Selection among crystals that contain carbon by shear modulus

Which of the 13 crystals that contain carbon has a shear modulus of 66 GPa, to within 7 GPa? Calculations with MACE-MPA-0 in MACE answer this, taking one candidate at a time. Known formation energy of the candidates (earlier calculations):

| candidate | formation energy (eV/atom) |
|---|---|
| Zr4Hf4SiCN6 (P2/m) | −1.417 |
| TaCrC2 (P-6m2) | −0.042 |
| Hf3C2N (P-3m1) | −1.347 |
| GeSnPb4C4 (Imm2) | 1.088 |
| Cr4BC (I422) | −0.209 |
| Ta4SnPbC4 (P3m1) | 0.149 |
| Si6SnC (Pm) | 0.178 |
| Hf2Ti3C2N3 (Imm2) | −1.467 |
| Ru2SiC (P2_1) | 0.097 |
| NbAlC2 (P4/mmm) | 0.023 |
| Hf2Ta3Nb2C7 (I4mm) | −0.747 |
| V4GeSnC4 (P3m1) | 0.142 |
| WGeC2 (R3m) | 0.467 |

Earlier results for crystals that contain carbon show that those with a higher formation energy mostly have a lower shear modulus. This guides the choice of the next candidate.

The first run, on GeSnPb4C4, yields 13 GPa.

Too low. Next: WGeC2, with a lower formation energy (0.467 eV/atom). Result: 68 GPa.

This is the crystal sought. The search is complete after two runs.